Tuning the volume per atom of AuSbS2 (C2/m) by pressure

For AuSbS2 (C2/m), the question was at which pressure its volume per atom would equal 21.82 Å³, to within 0.04 Å³. Runs with PBE in GPAW were made to answer it. Runs were possible at 0, 0.5, 1 and 1.5 GPa and at no intermediate or further settings.

The first run, at 0 GPa, gave 22.06 Å³. The result up to this point had been too high. As pressure lowers the volume per atom, 0.5 GPa lay on the side that should correct this, and it gave 21.80 Å³. The result lay within the tolerance of the target, so the search for 21.82 Å³ was complete after two runs.